Which of these 12 crystals that contain nitrogen has a Young's modulus of 337.75 GPa, to within 10.00 GPa? To find out, we calculate the Young's modulus for one candidate at a time, using PET-OMat-S in UPET. The table below lists the formation energy of each candidate, known from earlier calculations.

```
candidate    structure  formation energy (eV/atom)
TaCrN2          P4/mmm                       −0.74
In5AsP3N            Cm                       −0.11
Sc3B5N8             C2                       −1.14
CoN        zinc blende                        0.05
Zr4BS2N          P-3m1                       −1.46
Zr2HfTiN4       P4/mmm                       −1.77
Zr3V2CN4          R-3m                       −1.34
Sc3MoN           Pm-3m                       −0.54
ZrHfMoN3         P-3m1                       −1.28
YGaIn2N4            Cm                       −0.43
ZrMoN2            R-3m                       −1.00
ZrNb2CN2          Imm2                       −1.08
```

Let us use what is already known about crystals that contain nitrogen. For these crystals, earlier results show that a higher formation energy mostly comes with a lower Young's modulus, and this helps us decide which candidate to try.

First we take ZrHfMoN3, for which the Young's modulus is 247.51 GPa. Too low. So the next pick has a lower formation energy. Zr2HfTiN4, with −1.77 eV/atom, gives 339.05 GPa. We can stop here: this crystal meets the target of 337.75 GPa.